## Choosing the number of layers that gives SnO (Pmn2_1) a wanted ionisation energy

At which number of layers does the ionisation energy of SnO (Pmn2_1) come to 4.96 eV, within 0.03 eV? This is answered with calculations in VASP, using PBE+D3(BJ). The available settings are limited to 1, 2, 3 and 4 layers.

At 2 layers, the first run gives 5.13 eV.

This is too high. With one run, the right direction is unknown. The second run uses 3 layers. Its result is 4.95 eV.

That meets the target of 4.96 eV. No further runs are needed.